A density of 7.123 g/cm³, to within 0.500 g/cm³, is sought among 12 crystals of two elements. Each candidate in turn is calculated with PET-OMat-S in UPET.

Known values of mean atomic mass for the candidates are as follows.

| candidate | mean atomic mass (u) |
|---|---|
| SiGe5 (P3m1) | 65 |
| Ti8N5 (P-4m2) | 35 |
| ReGe (P2_13) | 129 |
| Na3Bi (Fm-3m) | 69 |
| In2Ag (antifluorite) | 113 |
| W2Mo (I4/mmm) | 155 |
| Sr2As (I4/mmm) | 83 |
| VPt (CsCl type) | 123 |
| TaW7 (P-4m2) | 183 |
| VP (NiAs type) | 41 |
| Fe3Co2 (I4/mmm) | 57 |
| Ni3Pt2 (C2/m) | 113 |

Earlier results for crystals of two elements show that those with a higher mean atomic mass mostly have a higher density. This trend, which holds for crystals of two elements, guides the choice of candidates.

The first candidate is Sr2As, with a density of 4.123 g/cm³. Too low, so the search moves to a higher mean atomic mass. In2Ag, at 113 u, yields 7.383 g/cm³. This is the crystal sought, as its value is close enough to 7.123 g/cm³.